**Determination of the pressure that sets the mean nearest-neighbour distance of Li2TaNbO6 (R3)**

To find the pressure giving Li2TaNbO6 (R3) a mean nearest-neighbour distance of 1.9306 Å (tolerance 0.0010 Å), a series of MACE-MPA-0+D3(BJ) calculations was run in MACE 0.3.16. Only the settings 0, 2, 4, 6 and 8 GPa can be run.

The first run, at 0 GPa, gives 1.9359 Å.

Given that the present value is too high and that pressure usually brings the atoms closer together, the appropriate next setting is 2 GPa. It gives 1.9304 Å.

This meets the target of 1.9306 Å within the tolerance, and the search stops here.

Interpolated between the calculated settings, the point at which the value equals 1.9306 Å lies at about 1.93 GPa.